We want the strain along [010] under uniaxial stress at which Al4AsP3 (Amm2) has a mean nearest-neighbour distance of 2.372 Å. A deviation of up to 0.001 Å is acceptable. The calculations use PBEsol in the unnamed code. The calculations are limited to the settings -1.2, 0, +1.2 and +2.4 %.

Step 1: run at 0 %. The value is 2.379 Å.

Physics helps here: stretching a crystal usually moves its atoms apart. The current value is too high. So we move to −1.2 %. Its result is 2.372 Å. This lies within the tolerance, so we are done.